Our aim was to find a candidate among 11 crystals that contain strontium with a minimum direct gap within 0.100 eV of 2.373 eV. The calculations were done one crystal at a time in GPAW with rSCAN. For the crystal structures we relied on a previous relaxation done with PBEsol. To guide the search, the table shows the known mean atomic mass of each candidate.

```
candidate,mean atomic mass (u)
Sr2VGaO6 (Fm-3m),39
CsSrBr3 (Pnma),92
Sr2HfSnO6 (P4/mmm),57
SrBrF (P4/nmm),62
BaSrTi2O6 (Imm2),42
SrZrO3 (I4/mcm),45
SrTiO3 (I4/mcm),37
Sr2HfTiO6 (I4/m),50
SrTi2PbO6 (Imm2),49
Sr2GaSbO6 (Fm-3m),46
SrLi2PbH6 (P4/mmm),31
```

Previous results for crystals that contain strontium suggest that the mean atomic mass and the minimum direct gap tend to rise together: a higher mean atomic mass mostly means a larger minimum direct gap. We let this guide our choice.

For Sr2HfSnO6, our first candidate, we get a minimum direct gap of 3.856 eV. The result is too high. Sr2VGaO6, with a mean atomic mass of 39 u, is a candidate with a lower mean atomic mass, and it gives 1.804 eV. The linear estimate from the last two results is a mean atomic mass of about 44 u. We chose SrZrO3, the nearest of those left at 45 u, and got 4.333 eV. Following a straight line through the last two points, the target should be at a mean atomic mass of roughly 40 u. BaSrTi2O6 (42 u) is the closest remaining candidate, and it gives 2.414 eV. This matches 2.373 eV within the tolerance, so the search is over.